This section determines the biaxial strain in the (001) plane at which the density of SiO2 (rutile) reaches 4.338 g/cm³, within 0.009 g/cm³, using PET-OMat-S+D3(BJ) calculations in UPET. Calculations are available only at the settings -3, -2, -1 and 0 %.

Starting at 0 %, the calculation returns 4.208 g/cm³.

It is known that stretching a crystal usually lowers its density. As the result so far is too low, the search moves to -1 %, where the value is 4.270 g/cm³.

The last two runs, joined by a straight line, point to roughly -2.1 %. At -2 %, the closest setting that can be used, the result is 4.333 g/cm³.

With the result inside the tolerance, the search is complete after three runs.